**Searching sheets that contain copper for a chosen electron affinity**

Among 8 sheets that contain copper, we search for one with an electron affinity of 3.5 eV, within 0.1 eV, calculating each candidate in turn with PBE+D3(BJ) in VASP.

Each candidate's mean nearest-neighbour distance comes from earlier calculations and appears in the table below.

<table>
<tr><th>candidate</th><th>form</th><th>mean nearest-neighbour distance (Å)</th></tr>
<tr><td>CuAuO4F2</td><td>2 layers</td><td>1.630</td></tr>
<tr><td>LiCuBr2</td><td>4 layers</td><td>2.481</td></tr>
<tr><td>Cu2WS4</td><td>2 layers</td><td>2.261</td></tr>
<tr><td>CuCl2</td><td>single layer</td><td>2.285</td></tr>
<tr><td>LiHf2CuSe5</td><td>2 layers</td><td>2.557</td></tr>
<tr><td>Cu2WSe2S2</td><td>single layer</td><td>2.297</td></tr>
<tr><td>CuAgI2</td><td>single layer</td><td>2.718</td></tr>
<tr><td>CuI</td><td>parallel, I over I</td><td>2.592</td></tr>
</table>

Among sheets that contain copper, a larger mean nearest-neighbour distance mostly goes with a smaller electron affinity, according to earlier results. The search uses this to pick its next candidate.

We begin with CuAgI2, which gives 3.2 eV. Too low. We turn to CuI, whose mean nearest-neighbour distance is smaller at 2.592 Å, and obtain 2.8 eV. CuI goes the wrong way, which shows that the mean nearest-neighbour distance alone does not decide the outcome. We carry on. Since the value lies below the target, we choose LiCuBr2 for its smaller mean nearest-neighbour distance, 2.481 Å. Its result is 3.5 eV. The result meets the target of 3.5 eV, so this crystal is the answer.